Screening of crystals of four elements for transverse speed of sound

This memo describes a search among 12 crystals of four elements for one with a transverse speed of sound of 2.82 km/s, within 0.08 km/s. Candidates are calculated one by one with MACE-MPA-0 in MACE 0.3.16.

The mean atomic masses of the candidates are known beforehand and are tabulated below.

```
candidate           mean atomic mass (u)
Ba3CaRu2S9 (P-3m1)                  62.8
Ba2ScNbSe6 (Fm-3m)                  88.6
La2GaNi8Cu (P-6m2)                  73.4
AlInCoRu (P4mm)                     75.5
ZnFeCo2Ni4 (Pmm2)                   59.2
SnPb4Te3S2 (R-3m)                  139.4
Si5GeSn2C2 (Cm)                     47.4
Hf2SiGeO8 (Pmmm)                    48.8
TiVSiC (R3m)                        34.7
Ba2NbFeO6 (P4/mmm)                  51.9
AlGaBAs3 (C222_1)                   55.4
AlGa2In2As5 (Cm)                    77.1
```

For crystals of four elements, earlier results indicate that the transverse speed of sound is mostly lower where the mean atomic mass is higher. This trend is used to select the next candidate.

The search begins with La2GaNi8Cu. Its transverse speed of sound is calculated as 2.57 km/s. Since the result falls short of the target, the next candidate should have a lower mean atomic mass. This is Ba3CaRu2S9 (62.8 u), which gives 1.82 km/s. The calculation for Ba3CaRu2S9 runs against the rule of thumb, moving the result away from the target. Other influences besides the mean atomic mass must be present. The search continues. With the result too low, a candidate with a lower mean atomic mass is selected, namely TiVSiC at 34.7 u. It yields 3.92 km/s. A straight line through the last two results puts the target at a mean atomic mass of about 49.4 u. Of the remaining candidates, Hf2SiGeO8 comes nearest (48.8 u), and it gives 3.76 km/s. With the result too high, a candidate with a higher mean atomic mass is selected, namely AlGaBAs3 at 55.4 u. It yields 2.84 km/s. This crystal meets the target of 2.82 km/s within the tolerance and is the one sought.